We look for the shear strain between [100] and [001] at which BaTiO3 (Amm2) has a band gap of 2.83 eV, within 0.01 eV, and run AM05+U calculations in VASP to find it. The crystal structures come from an earlier relaxation with r2SCAN. The data set contains runs at 0, +1.12, +2.25 and +3.38 % only.

The search begins at 0 %, which gives 2.70 eV. A value that is too low at the outermost setting leaves only one direction open. The search therefore tries +2.25 % next and obtains 2.80 eV. A straight line through the last two runs reaches the target at about +2.9 %. The nearest available setting is +3.38 %, which gives 2.83 eV. The target, 2.83 eV, is reached within the tolerance, and the search stops.